At which biaxial strain in the (0001) plane does the density of Al4In2PN5 (P3m1) come to 4.527 g/cm³, within 0.006 g/cm³? Calculations with PBEsol in VASP answer this. You may choose from -1, -0.5, 0, +0.5 and +1 %, and no other settings are possible.

Starting at 0 %, the result is 4.511 g/cm³.

So far the result is too low, and it is known that stretching a crystal usually lowers its density. The search therefore continues with -0.5 % and obtains 4.541 g/cm³. No setting meets the tolerance. The target of 4.527 g/cm³ lies between the results for -0.5 % and 0 %, two neighbouring settings, but neither is close enough. The closer one is -0.5 %, with 4.541 g/cm³. A straight line between the two results reaches 4.527 g/cm³ at about -0.27 %.